Using Quantum ESPRESSO at the PBEsol level, we search for the pressure at which KSc2CuO4 (C2/m) attains a density of 3.98 g/cm³, to within 0.02 g/cm³. Runs are available exclusively at 0, 2, 4 and 8 GPa, and no intermediate settings were examined.

The search begins at 2 GPa, where the value is 4.10 g/cm³.

The present value is too high. Because pressure raises the density, the appropriate next setting is 0 GPa, and this yields 3.98 g/cm³.

Agreement with 3.98 g/cm³ is thus achieved within the tolerance, concluding the search after two runs.